# H4SeCN2 (P2_12_12): finding the pressure that gives a chosen volume per atom

We want to find the pressure at which H4SeCN2 (P2_12_12) has a volume per atom of 10.214 Å³, allowing a tolerance of 0.090 Å³. The calculations use r2SCAN+D3(BJ) in the unnamed code. We were able to run the calculations at 0, 1, 2 and 3 GPa, and at no other settings.

A first calculation at 3 GPa gives a value of 9.882 Å³. Because pressure lowers the volume per atom, a result that is too low tells us which side of the range to try next. We therefore choose 1 GPa and obtain 10.775 Å³. A straight line through the last two runs reaches the target at about 2.3 GPa. The nearest available setting is 2 GPa, which gives 10.267 Å³. Since this matches the target of 10.214 Å³ within the tolerance, no further runs are needed.

All runs discussed so far are summarized in the following table, listed in the sequence in which they were carried out.

| pressure (GPa) | volume per atom (Å³) |
|---|---|
| 3 | 9.882 |
| 1 | 10.775 |
| 2 | 10.267 |